**Identification of a crystal of prescribed minimum direct gap among crystals of space group P4/mmm**

A minimum direct gap of 1.614 eV, to within 0.090 eV, is sought among 14 crystals of space group P4/mmm. One candidate at a time is calculated with r2SCAN in VASP.

Values of the formation energy are available for all candidates from earlier calculations. They are set out in the following table.

| candidate | formation energy (eV/atom) |
|---|---|
| BaSr2Ti3O9 | −3.4802 |
| TiPbSO2 | −1.9506 |
| BaSc2HfO6 | −3.1641 |
| SrMgO2 | −2.6117 |
| Ba2HfGeO6 | −3.0637 |
| Ca2SO | −2.5575 |
| Ca6SiGeO2 | −1.6939 |
| Mg4SiGe | −0.2768 |
| SrMgS2 | −1.8630 |
| Cs2CaV4O12 | −2.7058 |
| LaLu2YO6 | −3.2635 |
| CsBe4P3 | −0.4576 |
| ScTaCd2O6 | −2.3458 |
| Sr3ZrTi2O9 | −3.5076 |

In earlier results for crystals of space group P4/mmm, the formation energy and the minimum direct gap mostly change in opposite directions: a higher formation energy is accompanied by a smaller minimum direct gap. The choice of candidates follows this trend.

The first crystal calculated is Ca2SO, with a minimum direct gap of 2.754 eV.

Too high a value calls for a higher formation energy, and Ca6SiGeO2, with −1.6939 eV/atom, is calculated next, yielding 0.211 eV.

By a straight line through the last two points, the target lies near a formation energy of −2.1704 eV/atom. ScTaCd2O6, with −2.3458 eV/atom, comes closest and gives 0.626 eV.

On the basis of the results obtained and the rule by which the search was guided, the wanted crystal is expected to have a formation energy between −2.5575 eV/atom and −2.3458 eV/atom. No untried candidate falls within this range, and the search is therefore closed without a match. The closest result, 0.626 eV, was obtained for ScTaCd2O6.